One at a time, 14 crystals that contain aluminium are calculated with rSCAN in VASP until one has a formation energy of −0.759 eV/atom, within 0.100 eV/atom.

The candidates and their known mean atomic mass are as follows:

| candidate | mean atomic mass (u) |
|---|---|
| AlInSbAs (P3m1) | 84.62 |
| AlIn2Sb2P (I-4m2) | 88.52 |
| YAlO3 (cubic perovskite) | 32.78 |
| AlPb3 (Cu3Au type) | 162.15 |
| Ti3AlC (Pm-3m) | 36.52 |
| Y2ScAlO6 (R-3) | 34.57 |
| Al2Cu (antifluorite) | 39.17 |
| Al2NiRh (Heusler) | 53.89 |
| Al2GaInSb4 (R3m) | 90.69 |
| Al2O3 (R-3c) | 20.39 |
| Ba2TaAlO6 (P4/mmm) | 57.86 |
| Al2SnPbO6 (P4/mmm) | 47.59 |
| Li2AlGaO4 (Pmn2_1) | 21.82 |
| Al3GaAs2P2 (R3m) | 45.31 |

The choice is guided by earlier results for crystals that contain aluminium: where the mean atomic mass is higher, the formation energy is mostly higher as well. The search starts with Al3GaAs2P2: −0.645 eV/atom. This is more than the target, which points toward a lower mean atomic mass. Al2Cu, with 39.17 u, gives −0.210 eV/atom. Moving to Al2Cu took the result away from the target, so the mean atomic mass is only a rough guide. The search goes on. To bring the value down, Li2AlGaO4 is taken next, since its mean atomic mass is lower (21.82 u). The result is −2.633 eV/atom. The last two results, joined by a straight line, suggest a mean atomic mass of about 35.24 u. Among the rest, Y2ScAlO6 (34.57 u) is nearest. It gives −3.753 eV/atom. The result for Y2ScAlO6 moved away from the target, against the rule of thumb, so the mean atomic mass is not all that counts. The search goes on. To bring the value up, Ti3AlC is chosen for its higher mean atomic mass of 36.52 u. It yields −0.692 eV/atom. This crystal is the one looked for, found after five runs.